Calculations with MACE-MPA-0 in MACE are used to find the biaxial strain in the (001) plane that gives Na2CrInO4 (C2/m) an in-plane stress of -3.33 GPa, with a tolerance of 0.30 GPa. Runs are available at -1.5, -0.75, +0.75 and +1.5 % and at no intermediate or further settings.

At +1.5 %, the first calculation gives 2.94 GPa. So far the result is too high. From physics, more stretching needs more tensile stress. Accordingly, -0.75 % was run next, and it gave -1.64 GPa.

A straight line through the last two runs reaches the target at about -1.58 %. The nearest available setting is -1.5 %, which gives -3.39 GPa. The result is within the tolerance, which ends the search. In total, three runs were needed.